Finding a crystal with a given elastic constant C33 among crystals of four elements

We want a crystal with an elastic constant C33 of 418.72 GPa, to within 9.00 GPa, from a list of 9 crystals of four elements. The calculations, with SevenNet-0+D3(BJ) in SevenNet, go one candidate at a time. The starting point is the mean nearest-neighbour distance of each candidate, which earlier calculations have already supplied:

| candidate | structure | mean nearest-neighbour distance (Å) |
|---|---|---|
| ScGaCu2O4 | P-3m1 | 1.895 |
| HfSn3SeS7 | P3m1 | 2.582 |
| ScGa2InO6 | R3 | 1.987 |
| ZrPbI2O2 | P4mm | 2.583 |
| Ba3ZrPb2O9 | P-3m1 | 2.303 |
| ZnGa2SiAs4 | I-42m | 2.406 |
| ScSb3Te3Se3 | R3m | 2.876 |
| La2TiInO6 | R-3 | 2.108 |
| LuGa2InO6 | P-3m1 | 2.001 |

Among crystals of four elements, a larger mean nearest-neighbour distance has mostly gone together with a lower elastic constant C33 in earlier results, and the search makes use of this. The first candidate is ScSb3Te3Se3, whose elastic constant C33 comes out at 62.59 GPa. This is too low, so the next candidate should have a smaller mean nearest-neighbour distance: ScGa2InO6, with 1.987 Å. It gives 258.46 GPa. Since the value falls short, the search moves to ScGaCu2O4, whose mean nearest-neighbour distance of 1.895 Å is smaller. It gives 416.95 GPa. This is close enough to the target of 418.72 GPa, so this crystal is the one the search was looking for, found after three runs.